For a set of 13 crystals that contain gallium, the task is to find one with a minimum direct gap of 3.8 eV, within 0.1 eV. Candidates are calculated one by one with r2SCAN in GPAW. The crystal structures had been relaxed with PBEsol before these calculations.

Below, the table lists the mean atomic mass of each candidate, which is already known.

```
candidate	structure	mean atomic mass (u)
AlGaS3	Pmn2_1	38.6
YAlGa2O6	R3	35.1
GaAlN2	Pmn2_1	31.2
Al2GaAs3	Cc	58.1
Ga2AgAuS4	P222_1	71.6
LiGaS2	I-42d	35.2
GaCd2AgTe4	I-42m	114.1
Ga4SbAsP2	I-4	67.2
GaInN2	P-4m2	53.1
AlGaIn2S6	P-6m2	51.9
AlGa4InN6	P3m1	42.1
LiGaSe2	I-42d	58.7
AlGaO3	R3c	28.9
```

The choice was guided by earlier results for crystals that contain gallium, among which those with a higher mean atomic mass mostly have a smaller minimum direct gap. The first candidate is GaInN2, and its minimum direct gap comes out as 0.7 eV. Too low, so a crystal with a lower mean atomic mass is tried: AlGaO3, at 28.9 u, which gives 4.8 eV. A straight line through the last two results suggests a mean atomic mass near 34.8 u. Of those remaining, YAlGa2O6 (35.1 u) is closest, and it gives 4.2 eV. From a straight line through the last two results, the target should lie at a mean atomic mass of about 39.2 u. AlGaS3, at 38.6 u, is the nearest of those left and gives 2.0 eV. This is too low, so a crystal with a lower mean atomic mass is next: LiGaS2, whose mean atomic mass is 35.2 u. It gives 3.7 eV. This crystal is therefore the one the search was looking for.